### Finding the share of Cl replaced by Br that gives TiCdCl6 (single layer) the wanted formation energy

To find at which share of Cl replaced by Br the formation energy of TiCdCl6 (single layer) comes to -1.3802 eV/atom, within 0.0100 eV/atom, we ran calculations with PBEsol in Quantum ESPRESSO 7.5. Runs are possible at 0, 16.7, 50, 83.3 and 100 % and at no other setting.

The first run, at 0 %, gives -1.4209 eV/atom. The starting setting sat at the edge of what is available, and the value it produced is too low. That leaves only settings on one side. Running 50 % next gives -1.3087 eV/atom. From the last two runs, a linear estimate places the target near 18 %. The run at 16.7 %, the nearest available setting, gives -1.3838 eV/atom. The value falls within the tolerance of the target, which completes the search in three runs.